This memo describes a search for the strain along [001] under uniaxial stress at which SiGeSn2O8 (Cmm2) has a band gap of 1.572 eV, within 0.020 eV. Each run is a calculation with PBEsol+D3(BJ) in GPAW. All calculations used structures that had been relaxed beforehand with PBEsol. The available settings are limited to -4.5, -3, -1.5 and 0 %, and no runs are possible between or beyond them.

The first run, at 0 %, gives 1.441 eV. The starting setting sat at the edge of what is available, and the value it produced is too low. That leaves only settings on one side. Running -3 % next gives 1.708 eV. Drawing a straight line through the last two results gives about -1.5 % for the target. The closest setting that can be run is -1.5 %. It gives 1.573 eV. The value falls within the tolerance of the target, which completes the search in three runs.